Finding a wanted maximum zone-centre phonon frequency without LO shift among crystals of two elements

Target: a maximum zone-centre phonon frequency without LO shift of 559.1 cm⁻¹, within 20.0 cm⁻¹. The candidates are 10 crystals of two elements. Their maximum zone-centre phonon frequency without LO shift is calculated one by one with PET-MAD-S 1.6 in UPET 0.3.1. Each candidate's mean atomic mass is given in the following table.

```
candidate    structure  mean atomic mass (u)
TiGe       zinc blende                  60.2
Si7C              P3m1                  26.1
ZrAl           WC type                  59.1
HfC          rock salt                  95.3
LaN          rock salt                  76.5
TaW6            I4/mmm                 183.4
WMo          CsCl type                 139.9
TiO2          P4_2/mnm                  26.6
CrN            WC type                  33.0
NbCu              Cmcm                  78.2
```

The candidates are crystals of two elements. For such crystals of two elements, earlier results link a higher mean atomic mass with a lower maximum zone-centre phonon frequency without LO shift in most cases. The choice relies on this link.

The search starts with NbCu. The result is 261.4 cm⁻¹.

The result is below the target. So a crystal with a lower mean atomic mass comes next: Si7C, at 26.1 u. It yields 748.5 cm⁻¹.

Drawn straight through the last two results, the line meets the target near 46.4 u in mean atomic mass. ZrAl comes nearest of the rest, at 59.1 u. The value is 329.2 cm⁻¹.

A linear estimate from the last two results points to a mean atomic mass near 41.0 u. The closest candidate left is CrN, with 33.0 u. Its result is 547.2 cm⁻¹.

That is the crystal looked for. No further candidates are needed.